Using PBEsol in FLEUR MaX-R8.1, we look for the biaxial strain in the (001) plane at which SiC (zinc blende) reaches a band gap of 1.155 eV, allowing 0.020 eV either way. We relaxed the structures with PBE first and then ran the calculations on them. Only a fixed set of settings is available for runs, namely -3, -2, -1 and 0 %.

We start at 0 % and get 1.257 eV.

With the first run at one end of the range and its value too high, the remaining choices all lie on one side. Running -1 % gives 1.157 eV. This falls inside the tolerance, so the search is finished.